The question is which pressure brings the Fermi velocity of AlPd (CsCl type) to 9.992 ×10⁵ m/s, within 0.010 ×10⁵ m/s. Each run uses LDA in Elk 10.4.9. The geometries come from an earlier relaxation with r2SCAN. The search is limited to runs at 0, 5, 10 and 20 GPa.

A first calculation at 0 GPa yields 9.928 ×10⁵ m/s. The first run used the extreme setting and gave a value that is too low, so only settings on one side remain. The next is 5 GPa, which gives 9.986 ×10⁵ m/s. The result lies within tolerance, and the search is complete after two runs.